## Selecting from crystals with the bcc structure by their elastic constants C12

Among 9 crystals with the bcc structure, the task is to identify a crystal whose elastic constant C12 equals 247.69 GPa within 6.00 GPa. Each candidate in turn is calculated with PBE in SIESTA. The volume per atom of each candidate, known from earlier calculations, is listed in the table below.

```
candidate  volume per atom (Å³)
Cr                         11.6
Ba                         56.7
Li                         19.8
Na                         36.5
Mn                         11.0
Mg                         22.8
Tl                         32.1
Sc                         24.7
Ag                         18.1
```

For crystals with the bcc structure, it is known from earlier results that the volume per atom and the elastic constant C12 mostly move in opposite directions: those with a larger volume per atom tend to have a lower elastic constant C12. This served as a guide in choosing. As a starting point, Li is calculated, giving an elastic constant C12 of 13.57 GPa. As this is below the target, the next candidate is Mn, whose volume per atom of 11.0 Å³ is smaller. Its calculation yields 243.83 GPa. Since this lies within the tolerance, the crystal in question is the one sought, and the search stops after two runs.